# Screening of films that contain gold for a set work function

The aim is to find, among 12 films that contain gold, one with a work function of 4.57 eV, within 0.05 eV. Candidates are calculated one at a time with PBE in VASP.

Earlier calculations give the mean nearest-neighbour distance for each candidate, as listed below.

```
candidate          crystal structure                    film  mean nearest-neighbour distance (Å)
Ni2AuSn(110)                 Heusler                   4.4 Å                                2.621
ZnAu(10-10)                NiAs type                  10.5 Å                                2.641
Ag3Au(11-20)                    R-3m                   4.4 Å                                2.861
AuSn2Pb2(100)                   Aea2                   6.9 Å                                2.801
LuAuSn(110)             half-Heusler                   9.4 Å                                2.847
Cd2AgAuSb2(11-20)                R3m                   7.1 Å                                2.806
AuSn(10-10)                NiAs type                   3.8 Å                                2.795
CuAu2Pt3(100)                   C2/m                  12.9 Å                                2.701
CsNaAu2(110)                  P4/mmm                  11.1 Å                                3.170
CuAgAuPt3(100)                     –  9 Å, Ag at the surface                                2.690
Ni2Au5Pd3(11-20)                   –  7 Å, Ni at the surface                                2.652
AuSn4(001)                      Ccce                   9.8 Å                                2.829
```

The choice is guided by earlier results for films that contain gold: those with a larger mean nearest-neighbour distance mostly have a smaller work function. The first candidate is CuAu2Pt3(100), with a work function of 5.26 eV. Ag3Au(11-20) follows, as its mean nearest-neighbour distance of 2.861 Å is larger and the last result was too high. The result is 4.52 eV. That value lies within the tolerance, and the search among crystals ends here after two runs.